At which thickness of a film with (110) faces does the electron affinity of SnSeS (Imma) reach 5.286 eV, within 0.030 eV? This was determined by PBE+D3(BJ) calculations in VASP 6.6.1. Structural relaxation was carried out beforehand with PBE, and the resulting structures were used without further change. Runs can be carried out at 5.4, 8.1, 10.8 and 13.5 Å and at no other settings.

Starting at 13.5 Å, the calculation returns 5.350 eV. With the first run at the outermost setting and its value too high, only settings on the opposite side are left to consider. The next run, at 8.1 Å, gives 5.161 eV. The results at 8.1 Å and 13.5 Å lie on either side of the target. A calculation at the intermediate setting 10.8 Å yields 5.281 eV. This agrees with the target of 5.286 eV within the tolerance, and the search ends after three runs.